The question is which of 13 crystals of space group P-31m reaches a volume per atom of 15.54 Å³, within 0.60 Å³. I compute the candidates one by one with r2SCAN in VASP.

For all candidates, the mean atomic mass is known in advance:

```
candidate    mean atomic mass (u)
Ag5Pb2O6                     80.7
Mg5ZnTe6                     79.4
Li2SnF6                      27.4
BaW2O6                       66.8
Zr10AlSnPb6                 127.8
SrBi2Se6                    108.8
PdAs2O6                      39.1
Zr10AlGaSn6                  95.6
SrNi2O6                      33.4
Nb6AsC5                      57.7
Zr10AlSi6Sn                  68.1
Zr10ZnCdPb6                 129.6
SrPd2O6                      44.1
```

Earlier results for crystals of space group P-31m show that those with a higher mean atomic mass mostly have a larger volume per atom. I used this to choose among the candidates.

Starting with SrNi2O6, I obtain a volume per atom of 12.23 Å³. Too low, so next comes Nb6AsC5 with a higher mean atomic mass of 57.7 u, giving 12.31 Å³. Since the value is below the target, I choose Mg5ZnTe6, whose mean atomic mass is higher at 79.4 u. Its result is 25.86 Å³. A linear estimate from the last two results points to a mean atomic mass near 62.9 u. The closest remaining candidate is BaW2O6, at 66.8 u, which gives 15.53 Å³. This crystal meets the target of 15.54 Å³, which ends the search.